**Finding the biaxial strain in the (001) plane that gives Bi3As5Te6 (Pm) a chosen density**

We want to know at which biaxial strain in the (001) plane the density of Bi3As5Te6 (Pm) reaches 7.241 g/cm³, within 0.010 g/cm³. We answer this with N12 calculations in VASP. Runs are available at -2, -1, 0, +1 and +2 % and at no other settings.

Starting at +2 %, we get a result of 7.048 g/cm³. The value obtained so far is too low. Since stretching a crystal usually lowers its density, the next run uses +1 %, which gives 7.107 g/cm³.

Drawing a straight line through the last two points puts the target near -1.3 %. We run the closest available setting, -1 %, and obtain 7.208 g/cm³. A straight line through the last two runs reaches the target at about -1.7 %. The nearest available setting is -2 %, which gives 7.242 g/cm³. With this result inside the tolerance, we stop after four runs.

For reference, the runs are listed below in the order in which they were made.

| strain (%) | density (g/cm³) |
|---|---|
| 2 | 7.048 |
| 1 | 7.107 |
| -1 | 7.208 |
| -2 | 7.242 |